## Screening crystals of space group Amm2 for a target effective electron mass

We look for a crystal among 8 crystals of space group Amm2 whose effective electron mass is 0.67 mₑ, to within 0.01 mₑ. Each candidate is calculated in turn, using LDA+U in SIESTA. Earlier calculations provide one minimum direct gap per candidate. The table lists these values.

```
candidate  minimum direct gap (eV)
Li8TiSnO8                     3.40
TiSnPb2O6                     2.06
Ba2TiSnO6                     2.22
HfTiGe2O6                     2.55
Li8ZrSnO8                     3.24
Li8SiSnO8                     3.39
Li8SnPbO8                     1.77
Li8GeSnO8                     3.22
```

Earlier results indicate a rule for crystals of space group Amm2. Those with a larger minimum direct gap mostly show a larger effective electron mass. The search relies on this rule.

The calculation for Li8GeSnO8 comes first. It yields 0.59 mₑ. The value is below the target. The next candidate needs a larger minimum direct gap. Li8SiSnO8 has 3.39 eV and gives 0.67 mₑ. This matches the target of 0.67 mₑ within the tolerance. It is the crystal that was sought.